The target here is a volume per atom of 14.213 Å³ for ZnPt (P4/mmm), accepted within 0.020 Å³. Runs at different values of the biaxial strain in the (001) plane are calculated with PBE in GPAW until one meets it. No run can be made at settings other than -3.6, -2.4, -1.2 and 0 %.

The first run, at −1.2 %, gives 14.473 Å³. So far the value is too high. It is known that stretching a crystal usually gives it more volume, and this points to −2.4 % as the next setting. The run there returns 14.361 Å³. The last two results define a straight line that reaches the target at about −4.0 %. Since the closest setting available is −3.6 %, the next run uses it and gives 14.220 Å³. The search is complete after three runs, because this value is within the tolerance.

For reference, the following table gives each run in sequence, as it was performed.

| strain (%) | volume per atom (Å³) |
|---|---|
| −1.2 | 14.473 |
| −2.4 | 14.361 |
| −3.6 | 14.220 |